Suppose we need GdZn (CsCl type) with a volume per atom of 22.83 Å³, within 0.04 Å³. Which pressure achieves this? Calculations with rMS-RPBEl in VASP 6.6.1 will tell. Calculations are available only at the following settings: 0, 0.5, 1 and 1.5 GPa.

A first calculation at 0 GPa returns 23.16 Å³.

Recall that pressure lowers the volume per atom. The value so far being too high, the next run takes 1 GPa, and the result is 22.72 Å³.

With the target between the values for 0 GPa and 1 GPa, we choose 0.5 GPa in between and find 22.92 Å³.

No setting meets the target of 22.83 Å³. Its value falls between the results for 0.5 GPa and 1 GPa, which are neighbours, but both miss it. Of the two, 0.5 GPa comes closest at 22.92 Å³, and linear interpolation places the target at about 0.73 GPa.